We look for a crystal among 12 crystals of two elements whose minimum direct gap is 4.022 eV, to within 0.200 eV. Each candidate is calculated separately with r2SCAN, using GPAW. We took the crystal structures from an earlier relaxation with PBE.

The following table gives the known mean atomic mass of the candidates.

<table>
<tr><th>candidate</th><th>structure</th><th>mean atomic mass (u)</th></tr>
<tr><td>MgS</td><td>P6_3mc</td><td>28.18</td></tr>
<tr><td>CdTe</td><td>P3_121</td><td>120.00</td></tr>
<tr><td>ZnO</td><td>P6_422</td><td>40.69</td></tr>
<tr><td>SiO2</td><td>Fd-3m</td><td>20.03</td></tr>
<tr><td>ZrO2</td><td>P4_2/nmc</td><td>41.07</td></tr>
<tr><td>Ge3N4</td><td>P6_3/m</td><td>39.13</td></tr>
<tr><td>NaS</td><td>P6_3/mmc</td><td>27.52</td></tr>
<tr><td>Si7Ge3</td><td>Cm</td><td>41.45</td></tr>
<tr><td>TiO2</td><td>I4_1/amd</td><td>26.62</td></tr>
<tr><td>SnSe2</td><td>I-42d</td><td>92.22</td></tr>
<tr><td>SiO2</td><td>P3_121</td><td>20.03</td></tr>
<tr><td>BeO</td><td>rock salt</td><td>12.51</td></tr>
</table>

The choice is guided by earlier results for crystals of two elements. In those, crystals with a higher mean atomic mass mostly show a smaller minimum direct gap. We start with CdTe and obtain a minimum direct gap of 0.571 eV. Since we are below the target, we move to a lower mean atomic mass. SnSe2, at 92.22 u, gives 1.660 eV. A straight line through the last two results puts the target at a mean atomic mass of about 31.97 u. Of the remaining candidates, MgS (28.18 u) comes nearest. It gives 4.061 eV. This value matches the target of 4.022 eV, so the crystal is the one sought, and we stop here.